The task is to pick, from 11 crystals that contain nitrogen, a crystal with an effective hole mass of 0.48 mₑ within 0.08 mₑ. We calculate the effective hole mass with rVV10 in the unnamed code, one candidate at a time.

The table below lists the band gap of each candidate, taken from earlier calculations.

```
candidate     structure  band gap (eV)
GaBPN             P-6m2          0.880
H4SeCN2         P-42_1m          3.111
AlB2PN2              Cm          1.438
AlGaBN3           P-3m1          1.416
H2C4NO           P2_1/c          2.978
InB2PN2              Cm          0.462
H4CSN2             Pnma          3.127
InB2N3             Fmm2          2.086
SeC2S2N2           Pnma          1.820
AlBPN             P-6m2          0.832
CuH12C4I2N20       P4nc          0.376
```

Earlier results help here. Among crystals that contain nitrogen, those whose band gap is larger mostly have an effective hole mass that is larger, and this guides the choice. Starting with GaBPN, we obtain 0.26 mₑ. The result is too low. Following the rule of thumb, we pick AlGaBN3, which has a larger band gap of 1.416 eV, and obtain 0.50 mₑ. It matches the target of 0.48 mₑ, and the search stops with this crystal.